The goal is a change in volume per atom of 1.9 %, within 0.1 %, among 14 point defects in crystals that contain carbon. We calculate candidates one by one with GFN1-xTB in tblite. The table below lists the distance to the site's neighbours of each candidate from earlier calculations.

\begin{tabular}{lrrr}
\hline
candidate & crystal structure & defect & mean distance to neighbours (Å) \\
\hline
Ge7C & P-43m & N-doped, cell of 32 atoms & 2.36 \\
SiC7 & P-42m & B-doped, +0.8\% biaxial strain in the (001) plane, cell of 32 atoms & 1.73 \\
Si4SnC5 & P3m1 & In-doped, cell of 40 atoms & 2.17 \\
Ti6C5N & C2/m & S-doped, cell of 36 atoms & 2.33 \\
Ge7SnC4 & P3m1 & 8.33\% P & 2.50 \\
Si3Ge2C & P3m1 & B-doped, +2.25\% biaxial strain in the (0001) plane, cell of 24 atoms & 2.03 \\
Ti2C & R-3m & P-doped, cell of 36 atoms & 2.39 \\
Ti5CN4 & R-3m & 25\% O & 2.17 \\
Ti2CN & P-3m1 & 12.5\% Hf & 2.22 \\
Ti4C3 & C2/m & 6.25\% Pb, +3\% biaxial strain in the (10-10) plane & 2.31 \\
Ti4VCrC4 & C2/m & S-doped, cell of 30 atoms & 2.25 \\
Si4GeSnC4 & Cm & N-doped, cell of 30 atoms & 1.96 \\
Ge3C5 & P-43m & Si-doped, cell of 64 atoms & 1.92 \\
Ti4CN3 & P4/mmm & S-doped, cell of 32 atoms & 2.32 \\
\hline
\end{tabular}

Earlier results for point defects in crystals that contain carbon show that those with a larger distance to the site's neighbours mostly have a larger change in volume per atom. We use this to guide the choice.

1. Our first calculation, for S-doped Ti4VCrC4, yields 2.8 %.
2. Too high, so we pick In-doped Si4SnC5, with a smaller distance to the site's neighbours of 2.17 Å, and get 0.5 %.
3. Fitting a straight line to the last two results gives about 2.22 Å for the distance to the site's neighbours. The closest candidate left is Ti2CN with 12.5% Hf (2.22 Å), which yields 1.8 %.

This crystal meets the target of 1.9 %, so the search ends after three runs.